Among 13 crystals that contain aluminium, the aim is to find one whose band gap equals 1.47 eV to within 0.10 eV. Candidates are calculated one after another with revPBE in FLEUR. Before these calculations, all structures were relaxed with PBE.

The table below lists each candidate together with its mean atomic mass, which is known beforehand.

```
candidate    structure  mean atomic mass (u)
ScAl3N4          Pm-3m                 22.74
Al2PN             P3m1                 24.74
Al2GaN3             Cm                 27.62
Al2CdSe4        spinel                 68.89
AlGaAsN            R3m                 46.41
AlGa             P-3m1                 48.35
Al4SbAsP2        P-42m                 45.82
ScAlO3            R-3c                 23.99
ScAl2InO6           R3                 30.97
Al6Co3Ni2Ag      P-3m1                 47.00
ScAlN2        I4_1/amd                 24.99
Al3As2P           P3m1                 43.63
MnAlRu6         P4/mmm                 86.04
```

Among crystals that contain aluminium, a higher mean atomic mass mostly goes with a smaller value of band gap, according to earlier results. The search makes use of this.

Starting with MnAlRu6, the band gap is found to be 0.00 eV. The result lies below the target. The search therefore moves to Al2CdSe4, whose mean atomic mass is lower at 68.89 u, and obtains 1.35 eV. Because the result is too low, AlGa is calculated next. Its mean atomic mass of 48.35 u is lower, and it yields 0.00 eV. Contrary to the rule of thumb, AlGa lies further from the target than the previous candidate. Other factors besides the mean atomic mass evidently matter, and the search goes on. Because the result is too low, Al2GaN3 is calculated next. Its mean atomic mass of 27.62 u is lower, and it yields 3.19 eV. A straight line through the previous two results reaches the target at a mean atomic mass of about 38.80 u. Calculating Al3As2P, the closest remaining candidate at 43.63 u, gives 1.48 eV. This crystal fulfils the condition, which concludes the search.